At what biaxial strain in the (0001) plane does Cs4TaBiCl12 (R-3m) get a band gap of 1.028 eV, within 0.004 eV? Calculations with WC in PySCF 2.15.1 answer that. For the structures themselves, a prior relaxation with PBE was used. Runs were only possible at -1, -0.5, 0, +0.5 and +1 %, so the answer is limited to those points.

I began at 0 % and got 1.051 eV. That is too high, and one run doesn't show which way to go, so the second run is at +1 %. It gives 1.095 eV.

Based on a straight line through the previous two runs, about -0.52 % should do it. Running at -0.5 %, the nearest option, gives 1.028 eV. Close enough: the result is within tolerance, and three runs were needed in total.